## Which of the crystals of four elements has the wanted formation energy

The task is to find, among 12 crystals of four elements, a crystal with a formation energy of −0.47 eV/atom. The tolerance is 0.03 eV/atom. The calculations use PET-MAD-S 1.6+D3(BJ) in UPET 0.3.1, one candidate at a time.

The volume per atom of every candidate is known from earlier calculations. It is shown below.

| candidate | structure | volume per atom (Å³) |
|---|---|---|
| Al3GaIn4Sb8 | I-4m2 | 31.5 |
| SbAsTe2Se | Cm | 28.6 |
| Al3GaAs2P2 | Fmm2 | 21.3 |
| GaCuBr2Cl2 | Cm | 22.6 |
| BaSrCa4F12 | C2/m | 14.8 |
| Sc2InBiTe6 | Pm | 31.1 |
| Li2InBiS4 | C2/m | 19.6 |
| AlGa2BN4 | Amm2 | 9.6 |
| PtSnSe2S2 | C2/m | 22.9 |
| Cd2SbPS6 | Cm | 23.1 |
| Zn2GeSnS6 | R3 | 18.8 |
| Si4GeSnN8 | Pm | 11.5 |

Within crystals of four elements, crystals with a larger volume per atom mostly show a higher formation energy. This comes from earlier results. It guides which candidate we try.

The search begins with Li2InBiS4, which gives −1.07 eV/atom.

The value lies below the target. So the next candidate should have a larger volume per atom. We take PtSnSe2S2, whose volume per atom is 22.9 Å³. The result is −0.48 eV/atom.

The value meets the target of −0.47 eV/atom. The search ends with this crystal.